Finding the biaxial strain in the (0001) plane that gives ZrHfTi2Se8 (P3m1) the wanted mean nearest-neighbour distance

For ZrHfTi2Se8 (P3m1), I'm looking for the biaxial strain in the (0001) plane that gives a mean nearest-neighbour distance of 2.6161 Å ± 0.0010 Å, using rev-vdW-DF2 in VASP 6.6.1. For this check, the available settings are -1, 0, +1 and +2 %, so the answer has to come from one of those.

First run at 0 %: 2.6237 Å. The value so far is too high. Since stretching a crystal usually moves its atoms apart, the next run goes to -1 %, which gives 2.6165 Å. Close enough to the target of 2.6161 Å. Done after two runs.